Using MS-B86bl in VASP, the minimum direct gap is calculated for candidates from a set of 8 crystals of three elements, one after another, until one reaches 1.6 eV within 0.1 eV. Before these calculations, the structures had been relaxed with HSE06. The table lists each candidate together with its mean atomic mass, which is already known.

```
candidate  structure  mean atomic mass (u)
MgSiP2         I-42d                  28.6
BiFeO3           R3c                  62.6
HgZnTe2        I-42d                 130.3
GaSiO3         P-31m                  29.2
Cd2SeS         I-42d                  84.0
ZnSiN2        Pna2_1                  30.4
Sr2TiO4       I4/mmm                  41.0
ZnGeO3          Pnma                  37.2
```

For crystals of three elements, earlier results show a general trend: where the mean atomic mass is higher, the minimum direct gap is mostly smaller. This trend guides the choice. The first candidate is GaSiO3, whose minimum direct gap comes out as 4.2 eV. This is too high, so the next candidate should have a higher mean atomic mass: HgZnTe2, with 130.3 u. It gives 0.2 eV. A straight line through the last two results places the target at a mean atomic mass of about 94.9 u. Of the remaining candidates, Cd2SeS comes nearest, with 84.0 u, and it gives 1.1 eV. A straight line fitted to the previous two results reaches the target at a mean atomic mass of about 58.3 u. Of those not yet calculated, BiFeO3 (62.6 u) comes nearest and yields 1.6 eV. This crystal meets the target of 1.6 eV within the tolerance, and the search ends after four runs.